# Biaxial strain in the (0001) plane needed to reach a target mean nearest-neighbour distance in C (P6_3/mmc)

For C (P6_3/mmc), the question is which biaxial strain in the (0001) plane gives a mean nearest-neighbour distance of 1.4267 Å, within 0.0010 Å. Calculations with rev-vdW-DF2, run in VASP, are used to answer it. Calculations are available only at the following settings: -1, -0.5, 0, +0.5 and +1 %.

The search starts at 0 %, and the value there is 1.4235 Å. The value so far is too low. Since stretching a crystal usually moves its atoms apart, the next setting to try is +1 %, which gives 1.4377 Å. Since the target falls between the values at 0 % and +1 %, we try +0.5 %, which lies between them, and obtain 1.4306 Å. The target of 1.4267 Å lies between the results for 0 % and +0.5 %, which are neighbouring settings, but neither result is within the tolerance. The closer of the two is 0 %, at 1.4235 Å. A straight line between the two results reaches the target at about +0.23 %.